**Finding the shear strain between [1-100] and [0001] at which Si6GeC5 (P31m) reaches a target maximum zone-centre phonon frequency without LO shift**

At what shear strain between [1-100] and [0001] is the maximum zone-centre phonon frequency without LO shift of Si6GeC5 (P31m) 814.1 cm⁻¹, to within 0.4 cm⁻¹? We find out with r2SCAN calculations in the unnamed plane-wave code. Runs are possible only at 0, +1.5, +3 and +4.5 %.

At +3 %, the first result is 817.1 cm⁻¹.

That is too high. One run does not show which way to go, so a second run follows at +4.5 %. It gives 820.1 cm⁻¹.

A linear estimate places the target at about +1.5 %. Since +1.5 % is the nearest available setting, the next run uses it and gives 814.3 cm⁻¹.

The result is close enough to the target of 814.1 cm⁻¹. The search stops here.

The table below lists all runs in the order in which they were made.

| strain (%) | max. phonon at Γ, no LO shift (cm⁻¹) |
|---|---|
| 3 | 817.1 |
| 4.5 | 820.1 |
| 1.5 | 814.3 |